At what strain along [001] under uniaxial stress does the density of Co3NiIr2 (C2/m) reach 14.066 g/cm³, within 0.006 g/cm³? To be settled by SevenNet-0 calculations in SevenNet. Only -1.2, 0, +1.2 and +2.4 % can be run, and nothing else is available.

Starting at 0 % gives 14.106 g/cm³. +1.2 % next, because the value is too high and stretching a crystal usually lowers its density. Result: 14.068 g/cm³. That meets the target of 14.066 g/cm³ within tolerance. No further runs needed.